Search over biaxial strain in the (0001) plane for a wanted minimum direct gap of LiBiO3 (R-3c)

Which biaxial strain in the (0001) plane gives LiBiO3 (R-3c) a minimum direct gap of 0.748 eV within 0.010 eV? Runs with PBE in GPAW with local orbitals answer this. Prior structure relaxation: PBEsol. Of all settings, only -3, -2, -1 and 0 % can be used for runs.

The first run, at -2 %, gives 0.787 eV. Too high. One run does not show which way to go, so a second run at -3 %: 0.791 eV. That step moved away from the target. At -1 %, on the other side, the result is 0.717 eV. The available settings cannot reach 0.748 eV within tolerance. It falls between the results for the neighbours -2 % and -1 %, of which -1 % is nearer at 0.717 eV. Linear interpolation suggests a setting of about -1.4 %.

All runs, in the order made:

| strain (%) | minimum direct gap (eV) |
|---|---|
| -2 | 0.787 |
| -3 | 0.791 |
| -1 | 0.717 |